The question addressed here is which of 12 crystals of space group P2/m that contain molybdenum reaches a Fermi velocity of 6.287 ×10⁵ m/s, with a tolerance of 0.200 ×10⁵ m/s. It is answered by calculating the Fermi velocity with PBEsol in VASP, candidate by candidate. The table below shows the mean nearest-neighbour distance of each candidate, as obtained in earlier calculations.

| candidate | mean nearest-neighbour distance (Å) |
|---|---|
| AgMo3 | 2.640 |
| TaNbMo2 | 2.741 |
| Ti2CoMo | 2.542 |
| NiMo3 | 2.590 |
| NbVMo2 | 2.669 |
| LuVMo2 | 2.647 |
| TaMo3 | 2.726 |
| HfTiMo2 | 2.684 |
| NiRu2Mo | 2.528 |
| TaWMo2 | 2.732 |
| TiNbMo2 | 2.701 |
| HfCrMo2 | 2.648 |

Previous results for crystals of space group P2/m that contain molybdenum suggest that the Fermi velocity is mostly higher when the mean nearest-neighbour distance is larger, and the candidates are chosen accordingly.

1. For the first candidate, NiMo3, the calculation yields 3.543 ×10⁵ m/s.
2. With the value too low, TiNbMo2 is chosen next for its larger mean nearest-neighbour distance of 2.701 Å. The calculation returns 3.896 ×10⁵ m/s.
3. This lies below the target. With its larger mean nearest-neighbour distance of 2.741 Å, TaNbMo2 is calculated next and gives 6.204 ×10⁵ m/s.

The deviation from the target is within the tolerance, which identifies this crystal as the one sought.